To locate the shear strain between [100] and [001] that brings the mean nearest-neighbour distance of ZnGeP2 (I-42d) to 2.336 Å (tolerance 0.001 Å), we carried out a series of PBEsol calculations with the unnamed code. Calculations are available only at the following settings: 0, +1.12, +2.25 and +3.38 %.

We began at +3.38 %, which yields 2.327 Å. A value below the target at the limiting setting restricted the search to the settings on the opposite side. Accordingly, +1.12 % was chosen for the second run, and it gave 2.333 Å. A linear estimate from the last two results places the target near 0.0 %. At the closest available setting, 0 %, we obtain 2.336 Å. The result is within the tolerance, so no further runs were required.